Finding the biaxial strain in the (0001) plane that gives WMo3Se4S4 (P3m1) the wanted volume per atom

At which biaxial strain in the (0001) plane does the volume per atom of WMo3Se4S4 (P3m1) reach 19.189 Å³, within 0.070 Å³? We answer this with PET-OMat-S+D3(BJ) calculations in UPET 0.3.1. We can run the calculations only at -2.4, -1.2, 0, +1.2 and +2.4 %.

Our first run uses 0 % and returns 18.648 Å³. The current value is too low. Physics tells us that stretching a crystal usually gives it more volume. On that basis we pick +2.4 % next and get 19.312 Å³. We take +1.2 % next, as the target lies between the values at 0 % and +2.4 %. This run gives 18.982 Å³. Between +1.2 % and +2.4 % there is no further setting to try, and neither result falls within the tolerance of the target. The best we have is +2.4 %, which gives 19.312 Å³. Interpolating linearly, 19.189 Å³ would lie at about +2.0 %.